Volume per atom of TiSi2 (Fddd) as a function of share of Ti replaced by Ta: locating a target value

The question addressed here is which share of Ti replaced by Ta gives TiSi2 (Fddd) a volume per atom of 14.41 Å³, to within 0.02 Å³. Runs are carried out with MACE-MPA-0 in MACE. Only the settings 0, 25, 50, 75 and 100 % are available for these runs.

Starting at 0 % yields 14.00 Å³.
Next is 50 %, which gives 14.36 Å³. It was chosen because the first run, at an extreme of the range, gave a value below the target, so only one side of the range was left to search.
The step helped but fell short, and so 100 %, beyond it, is tried next. It gives 14.51 Å³.
The last two points, joined by a straight line, meet the target at around 67 %. Taking the nearest available setting, 75 %, the result is 14.42 Å³.
The target is reached to within tolerance, and the search ends.

The following table sets out all of the runs above, in the order in which they were performed.

```
share replaced (%)  volume per atom (Å³)
0                                  14.00
50                                 14.36
100                                14.51
75                                 14.42
```